### Candidate search by density across crystals that contain aluminium

This memo reports a search among 11 crystals that contain aluminium for one with a density of 4.106 g/cm³, to within 0.070 g/cm³. Candidates are calculated one after another with GFN1-xTB using tblite. The mean atomic mass of every candidate is already known and is listed below.

| candidate | structure | mean atomic mass (u) |
|---|---|---|
| Al3Ga2InP6 | Pm | 43 |
| Al4GaIn3As2P6 | Cm | 54 |
| AlGa3InAsP4 | Cm | 55 |
| Al3Ga3P5N | Pmm2 | 38 |
| Al5GaAs6 | P31m | 55 |
| AlGa2As3 | P-4m2 | 65 |
| Al5As2P3 | R3m | 38 |
| AlGaB10As2N10 | P1 | 21 |
| Al4InAs3P2 | R3m | 51 |
| AlGa3As2P2 | Cmm2 | 56 |
| AlB4As5 | R3m | 44 |

For crystals that contain aluminium, earlier results link a higher mean atomic mass to a higher density in most cases. The choice of candidates follows that trend. Al4InAs3P2 was calculated first and gives 3.784 g/cm³. That is too low, so a crystal with a higher mean atomic mass is next: AlGa3As2P2, with a mean atomic mass of 56 u. It gives 4.097 g/cm³. That matches the target of 4.106 g/cm³, and the search ends after two runs.